# Determination of the strain along [001] under uniaxial stress that yields a prescribed transverse strain in ZrTi3N4 (Pm-3m)

The strain along [001] under uniaxial stress at which the transverse strain of ZrTi3N4 (Pm-3m) reaches -0.268 %, within 0.040 %, is sought here by calculations with MACE-MPA-0 in MACE 0.3.16. The settings considered here are restricted to -2, -1, +1 and +2 %.

At +1 %, a value of -0.196 % is obtained.

It is known that a crystal that is stretched in one direction usually shrinks across it. With the current value too high, the calculation was therefore repeated at +2 %, which yielded -0.382 %.

Between the neighbouring settings +1 % and +2 %, the computed values pass the target of -0.268 %, but neither is within the tolerance. The smallest deviation is found for +1 %, at -0.196 %. Interpolating linearly between the two gives an estimate of about +1.4 % for the target.